Which of these 10 films with (11-20) faces reaches an ionisation energy of 4.93 eV? A miss of up to 0.07 eV is allowed. We compute the ionisation energy of one candidate after another, using r2SCAN+rVV10 in VASP. Structural relaxation was done first, with PBEsol, not with the method used for the values here.

The table shows the band gap for every candidate, taken from earlier calculations.

| candidate | crystal structure | film | band gap (eV) |
|---|---|---|---|
| GaInN2(11-20) | P3m1 | 10.1 Å | 1.009 |
| MgZn2S3(11-20) | R3m | 7.7 Å | 3.403 |
| KBiS2(11-20) | R-3m | 10.2 Å | 1.443 |
| Mg3Zn5Sn2O10(11-20) | – | 8 Å, Sn at the surface | 2.162 |
| K3Ca3C3S2O7F3(11-20) | – | 8 Å, S at the surface | 3.910 |
| CdHgS2(11-20) | P3m1 | 8.3 Å | 1.690 |
| AlBN2(11-20) | – | 9 Å, Al at the surface | 3.088 |
| GaInSb2(11-20) | P3m1 | 6.7 Å | 0.644 |
| Ge2SnSe2S(11-20) | P3m1 | 5.9 Å | 0.543 |
| MgZnSe2(11-20) | P3m1 | 8.2 Å | 2.964 |

We use a rule from earlier results for films with (11-20) faces. A larger band gap usually comes with a higher ionisation energy. This guides the choice.

First up is Mg3Zn5Sn2O10(11-20), with a result of 5.59 eV.

The result is above the target. We move to GaInN2(11-20), with a smaller band gap of 1.009 eV. Its result is 5.58 eV.

This is above the target. Next comes Ge2SnSe2S(11-20), whose band gap is smaller: 0.543 eV. It gives 4.66 eV.

The last two results, joined by a straight line, point to a band gap of roughly 0.680 eV. Next: GaInSb2(11-20) (0.644 eV), result 5.11 eV.

No match, then. The band gap of the wanted crystal ought to lie between 0.543 eV and 0.644 eV. That follows from the results and from the rule that guided the search. Yet none of the remaining candidates has a band gap in that range. The best result was for GaInSb2(11-20): 5.11 eV.